## Search among single layers that contain phosphorus for a specified ionisation energy

For 8 single layers that contain phosphorus, the task is to find one whose ionisation energy equals 5.918 eV within 0.070 eV, by calculating the ionisation energy of single candidates in VASP with r2SCAN+D3(BJ).

Values of band gap from earlier calculations are given for all candidates in the following table.

```
candidate  band gap (eV)
ZnPS3                2.8
SbPO4                5.0
SiP2                 1.7
GeP                  2.0
AsPTe3               0.5
AsPO4                5.0
Pd3P2S8              2.1
BP                   1.1
```

For single layers that contain phosphorus, earlier results indicate that the ionisation energy is mostly higher where the band gap is larger. The candidates are chosen on this basis.

SbPO4 was calculated first and yielded 6.980 eV. As the last result is too high, ZnPS3, with a smaller band gap (2.8 eV), was calculated next and gave 6.316 eV. A straight line through the last two results put the target at a band gap of about 1.5 eV. Of the remaining candidates, SiP2 came nearest (1.7 eV) and gave 5.876 eV. This is within the tolerance of the target, so this crystal is the one sought, and the search was ended after three runs.